# Searching crystals that contain boron for a given minimum direct gap

We seek, among 14 crystals that contain boron, a crystal whose minimum direct gap is 3.2 eV, to within 0.2 eV. Candidates are calculated one after another with r2SCAN+rVV10 in the unnamed plane-wave code.

The volume per atom of each candidate has been calculated before. The table that follows reports these results.

```
candidate          volume per atom (Å³)
LaGaB2O6 (R3)                    11.417
Sc4BN5 (C2/m)                    10.387
AlB2N3 (R32)                      9.934
BP (R3m)                         16.451
AlB3N4 (Imm2)                     9.865
AlBN2 (Pmm2)                     10.792
GaB2PN2 (Amm2)                   13.050
Al3B5P2N6 (P3m1)                 13.135
ScBO3 (R-3c)                      9.943
BN (Fmm2)                         8.917
BN (rock salt)                    5.314
B4AsN3 (Amm2)                    11.003
InBO3 (R-3c)                     10.404
BSb (zinc blende)                17.933
```

Among crystals that contain boron, a larger volume per atom has in earlier results mostly gone together with a smaller minimum direct gap. The search draws on this tendency. A first calculation for GaB2PN2 gives a minimum direct gap of 1.3 eV. The next candidate, AlB2N3, has a smaller volume per atom of 9.934 Å³, since the last result was too low. It gives 2.7 eV. The last two results define a straight line. It reaches the target at a volume per atom of roughly 8.821 Å³, so BN (Fmm2), at 8.917 Å³, is next. Its value is 5.1 eV. The straight line through the previous two results points to a volume per atom of about 9.722 Å³. The nearest candidate left is AlB3N4, whose volume per atom is 9.865 Å³. The result is 3.3 eV. The tolerance is satisfied. The search ends with this crystal.